Searching crystals of four elements for a given longitudinal speed of sound

Question: which of 14 crystals of four elements has a longitudinal speed of sound of 3.17 km/s, within 0.20 km/s? The longitudinal speed of sound is calculated with PET-MAD-S 1.6 in UPET 0.3.1, one candidate at a time.

Each candidate's volume per atom, as found in earlier calculations, is given in the table.

```
candidate,volume per atom (Å³)
Ti2Nb2CN3 (I4/mmm),10.37
Zr2HfNbN4 (P-6m2),11.53
Y2PdPtBi2 (R3m),24.92
Al6GaAs6P (Cm),22.55
GeSn2Te2Se (P3m1),29.87
CsGeI2F (P4/mmm),33.21
AlCuSeS (P-4),19.92
InAuPd2Sn (P3m1),19.44
Cs2SnBr3Cl3 (R-3m),34.43
Li4Zn4SbP3 (P-43m),16.83
Cu2HgSnTe4 (I-4),30.38
Zr2WMo3N6 (Cm),10.86
ScAl4GaN6 (Cm),11.19
Zn2HgTe2Se (P3m1),28.82
```

Earlier results for crystals of four elements show that those with a larger volume per atom mostly have a lower longitudinal speed of sound. This guides the choice.

The first candidate is Zr2WMo3N6. Its longitudinal speed of sound comes out as 6.92 km/s. To lower the result, the next crystal has a larger volume per atom: Y2PdPtBi2, 24.92 Å³, giving 3.76 km/s. The last two results give a linear estimate of about 27.55 Å³ for the volume per atom. Among the rest, Zn2HgTe2Se (28.82 Å³) is nearest. It gives 3.38 km/s. By a straight line through the last two points, the target lies near a volume per atom of 30.98 Å³. Cu2HgSnTe4, with 30.38 Å³, comes closest and gives 3.26 km/s. The search is over: this is the crystal sought. Total: four runs.